The task was to identify, among 9 crystals that contain indium, a crystal with an elastic constant C11 of 177.8 GPa ± 7.0 GPa. I calculated candidates one by one using MACE-MPA-0 in MACE 0.3.16.

I start from the formation energy of the candidates, which earlier calculations have already determined. The values are listed below.

| candidate | formation energy (eV/atom) |
|---|---|
| GaIn2Sb3 (P-3m1) | 0.02 |
| GaInCu2O4 (P-3m1) | −1.33 |
| KSrIn3P4 (P-43m) | −0.11 |
| Sc3In2N5 (I4/mmm) | −1.03 |
| AlInPt6 (P4/mmm) | −0.54 |
| InNiSb (half-Heusler) | −0.16 |
| In3Pd8Sn (P-6m2) | −0.50 |
| Mg3GaInO6 (R3m) | −2.38 |
| MgHfIn2O6 (P-3m1) | −2.35 |

To choose among the candidates, I rely on earlier results for crystals that contain indium, which show that those with a higher formation energy mostly have a lower elastic constant C11. My first calculation was for MgHfIn2O6. It gave 203.2 GPa. The result is above the target. Next came GaInCu2O4, with a higher formation energy of −1.33 eV/atom, which gave 176.9 GPa. This is the crystal the search was meant to find, and no further candidates need checking.